# ScAl2Ga3N6 (Cm): setting the density through the choice of share of Ga replaced by In

I searched for the share of Ga replaced by In that gives ScAl2Ga3N6 (Cm) a density of 5.20 g/cm³, accepting a deviation of 0.03 g/cm³. All runs used r2SCAN with VASP. Runs are possible at 0, 33.3, 66.7 and 100 % and at no other settings.

At 33.3 %, the calculation gives 4.95 g/cm³. This falls short of the target. To find out which direction raises it, a second run at 0 % was made, giving 4.69 g/cm³. Linearly, the target would be reached at about 65 %. The nearest setting available is 66.7 %, and it yields 5.19 g/cm³. With the result inside the tolerance, the search stops at this point.